One candidate at a time, calculations with RPBE+D3 in GPAW 26.7.0 determine the band gap until one of 10 crystals that contain cadmium gives 0.733 eV within 0.060 eV. The geometries rest on a prior relaxation with PBEsol, a different method from the one used for the values. Each candidate comes with a known mean atomic mass, given below.

\begin{tabular}{lrr}
\hline
candidate & structure & mean atomic mass (u) \\
\hline
Mg2Cd4Te3Se3 & P3m1 & 93.2 \\
CdSiCS & P3m1 & 46.1 \\
CdCu2SiTe4 & I-42m & 97.2 \\
CdCu2SnO4 & P-3m1 & 52.8 \\
Cd2AsBr & P3m1 & 94.9 \\
CdHg2Te2S & Imm2 & 133.5 \\
CdZnS2 & R3m & 60.5 \\
MgZn2CdO4 & Amm2 & 41.4 \\
Na2CdCl4 & Pbam & 42.9 \\
Zn5CdO6 & R3 & 44.6 \\
\hline
\end{tabular}

Among crystals that contain cadmium, a higher mean atomic mass mostly goes with a smaller band gap, according to earlier results. The search uses this to choose candidates. A calculation for MgZn2CdO4, the first candidate, gives a band gap of 0.865 eV. Since the value lies above the target, the search picks CdSiCS, whose mean atomic mass of 46.1 u is higher. It gives 0.714 eV. This matches the target of 0.733 eV, and the search ends after two runs.